A crystal with a set ionisation energy among films with (001) faces

Which of 8 films with (001) faces has an ionisation energy of 6.759 eV, within 0.090 eV? The ionisation energy is calculated for one candidate at a time, with r2SCAN in VASP. Before these calculations, the geometries were relaxed with LDA.

For each candidate, the band gap is already known from earlier calculations. The values are:

```
candidate      crystal structure                     film  band gap (eV)
ZrHfO4(001)               P2_1/c                   10.7 Å            4.2
SrPb2S3(001)                   –   9 Å, Pb at the surface            1.4
SrS(001)                       –   9 Å, Sr at the surface            2.9
LaTaO4(001)               P2_1/c                    7.6 Å            4.5
RbAgF2(001)                    –  11 Å, Ag at the surface            2.3
SiO2(001)               P4_32_12                    8.6 Å            4.3
Ti3O5(001)                  Cmcm                    4.9 Å            1.2
Sn2Pb3S5(001)                  –  15 Å, Sn at the surface            0.7
```

Among films with (001) faces, a larger band gap mostly goes with a higher ionisation energy. This is known from earlier results. The search uses it to pick candidates.

The search starts with Ti3O5(001), which gives 4.817 eV.

The value is too low, so the search moves to a larger band gap. SrS(001) has 2.9 eV, and its result is 4.676 eV.

The result for SrS(001) moved away from the target, against the rule of thumb. The band gap is not all that counts. The search goes on. With the value too low, SiO2(001) is tried next for its larger band gap of 4.3 eV. Result: 8.204 eV.

That is too high. Next comes a crystal with a smaller band gap: ZrHfO4(001), at 4.2 eV. It gives 6.821 eV.

This is the crystal the search was for. The search ends.